Calculations with PBEsol+D3(BJ) in GPAW are used to find the pressure that brings the effective hole mass of Na2Pb2I3Cl3 (P-4m2) to 0.60 mₑ, within 0.01 mₑ. The crystal structures had been relaxed beforehand with PBE. Calculations can be done at 0, 0.5, 1 and 2 GPa and at no other setting.

The search begins at 2 GPa, with a result of 0.51 mₑ. A value that is too low at the outermost setting leaves a single direction open. The search therefore continues with 1 GPa and obtains 0.57 mₑ. By a linear estimate from the last two runs, the target lies at about 0.50 GPa. The next run is at 0.5 GPa, the nearest available setting, and gives 0.60 mₑ. This is within the tolerance, and the search ends.